# Search for the biaxial strain in the (001) plane that gives PbS (rock salt) a target strain normal to the plane

The biaxial strain in the (001) plane is to be found at which PbS (rock salt) has a strain normal to the plane of −0.15 %, within 0.03 %. Calculations are done with PBE in Quantum ESPRESSO. Runs can be performed at the following settings only: -1, -0.5, +0.5 and +1 %.

At −0.5 %, the first result is 0.15 %. The value so far is too high. Since a crystal that is stretched in a plane usually gets thinner across it, +0.5 % was run next. It gave −0.13 %. This is close enough to the target. The search was completed in two runs.